Selection by shear modulus within a set of crystals that contain sodium

The goal is to find, among 14 crystals that contain sodium, a crystal with a shear modulus of 52 GPa. A deviation of 3 GPa is accepted. The shear modulus of each candidate is computed separately with MACE-MPA-0 in MACE 0.3.16. For each candidate, the formation energy is already available from earlier calculations. These values are collected in the following table.

| candidate | structure | formation energy (eV/atom) |
|---|---|---|
| NaAg7O4 | R-3m | -0.3330 |
| NaAgGeO3 | Pmm2 | -1.3492 |
| Na2TiO3 | Immm | -2.4237 |
| Na2Sn5Bi | I4/mmm | -0.1173 |
| NaGa2AgSe4 | I-4 | -0.6611 |
| Na2SnBi5 | I4/mmm | -0.1455 |
| NaLaRu2O6 | P4/mmm | -1.7950 |
| Na4Bi3SbSe8 | R-3m | -0.7222 |
| NaAg3Ge2S6 | P1 | -0.3789 |
| Cs2Na2Sb2O5 | Cm | -1.5882 |
| Na2SnBiAsS6 | P3 | -0.5517 |
| NaEuGa6 | P4/mmm | -0.2039 |
| NaLi3Nb2Sb2O12 | R3 | -2.1916 |
| NaLaPb2O6 | P4/mmm | -1.6878 |

Earlier results for crystals that contain sodium show that those with a higher formation energy mostly have a lower shear modulus. This trend guides the choice of candidates. The first candidate is Na2TiO3. Its shear modulus comes out as 77 GPa. This is too high. A crystal with a higher formation energy is next: NaLaPb2O6, with -1.6878 eV/atom. It gives 50 GPa. This crystal fulfils the target of 52 GPa. The search is complete.